### Searching crystals of space group I4_1md that contain oxygen for a wanted band gap

Among 8 crystals of space group I4_1md that contain oxygen, we are looking for one whose band gap is 1.9 eV, to within 0.1 eV. Each candidate is calculated in turn with TPSS in VASP. The atomic positions and cell shapes were relaxed in advance, using r2SCAN. We already know the mean atomic mass of all candidates, as the following table shows.

| candidate | mean atomic mass (u) |
|---|---|
| HfVO4 | 49 |
| IrWO4 | 73 |
| HfTiO4 | 48 |
| HfWO4 | 71 |
| HfSnO4 | 60 |
| TiSnO4 | 38 |
| SiGeO4 | 27 |
| SnSiO4 | 35 |

For crystals of space group I4_1md that contain oxygen, earlier results point to an opposite trend: a higher mean atomic mass mostly means a smaller band gap. That trend guides our choice.

First up is IrWO4. Its band gap is 0.0 eV.

That is too low, so next we take a crystal with a lower mean atomic mass: HfVO4, whose mean atomic mass is 49 u. It gives 0.0 eV.

The result is below the target. We therefore move to a lower mean atomic mass and try SnSiO4 (35 u), which gives 2.7 eV.

Joining the last two results with a straight line points to a mean atomic mass of about 39 u. Among the remaining crystals, TiSnO4 is closest with 38 u. It yields 1.9 eV.

That makes this crystal the one we wanted, and the search is done.